## Search for the pressure at which NbAlO4 (P-4m2) reaches a given change in volume per atom

For NbAlO4 (P-4m2), the pressure is varied until the change in volume per atom comes to −2.326 % within 0.200 %. Runs use Quantum ESPRESSO with PBE. Runs are possible only at 2, 4, 6 and 8 GPa.

The search starts at 8 GPa with a result of −4.153 %. The first run used an end of the available range and gave a value below the target. Only settings on one side remain, so 6 GPa is run next. It gives −3.213 %. Drawing a straight line through the last two runs puts the target at about 4.1 GPa. The run at 4 GPa, nearest to it, gives −2.212 %. This meets the target −2.326 % within the tolerance. The search ends here, after three runs.